Finding a crystal with a chosen longitudinal speed of sound among crystals that contain aluminium

In this exercise we search among 12 crystals that contain aluminium for one whose longitudinal speed of sound is 5.54 km/s within 0.08 km/s. Each candidate is calculated in turn with PET-OMat-S in UPET 0.3.1. The mean atomic mass is already known for every candidate and is listed in the table below.

| candidate | mean atomic mass (u) |
|---|---|
| TaAl2Ni (I4/mmm) | 73.4 |
| Al4Co2CuRu (I4/mmm) | 48.8 |
| Ti3Al2Mo3 (R32) | 60.7 |
| HfAl3 (I4/mmm) | 64.9 |
| AlGa3In4As4P4 (P1) | 69.9 |
| Al2O3 (Fdd2) | 20.4 |
| AlRe2B2 (Cmmm) | 84.2 |
| Al3Rh2Ru (P4/mmm) | 64.6 |
| Al5InAs4P2 (Pmm2) | 50.9 |
| AlCuTeS (I2_12_12_1) | 62.5 |
| Al4Ga4As3P5 (Cm) | 47.9 |
| Al2Ga4As3P3 (Pm) | 54.2 |

Earlier results for crystals that contain aluminium show that mean atomic mass and longitudinal speed of sound mostly move in opposite directions, so that a higher mean atomic mass tends to go with a smaller value of longitudinal speed of sound. We use this to guide the choice among the candidates. For TaAl2Ni, our first candidate, the result is 4.63 km/s. Since the result is too low, we choose AlCuTeS, whose mean atomic mass of 62.5 u is lower. The calculation gives 4.64 km/s. The value lies below the target, so the next candidate should have a lower mean atomic mass. We take Al5InAs4P2, with 50.9 u, and obtain 5.77 km/s. A linear estimate from the last two points places the target at a mean atomic mass of roughly 53.3 u. We therefore take Al2Ga4As3P3 (54.2 u), the nearest of those left, and obtain 5.59 km/s. We have therefore found the crystal we were looking for, after four runs in total.